The question is which share of P replaced by S brings the maximum gap near the Fermi level of SiGe5AsP5 (sheet) to 1.52 eV, within 0.02 eV. Calculations with r2SCAN in the unnamed code answer it. The set of possible settings is limited to 0, 6.67, 10 and 20 %.

First setting: 20 %. Result: 0.51 eV. The first setting lay at the edge of the range. The resulting value was too low. The search could only continue in one direction. It continued with 6.67 %. The value there is 1.55 eV. The target is bracketed by 6.67 % and 20 %. The setting 10 % sits between them and gives 1.51 eV. At 10 %, the result is 1.51 eV. This meets the target of 1.52 eV. The search took three runs. Exactly 1.52 eV corresponds to about 9.17 %, by interpolation between runs.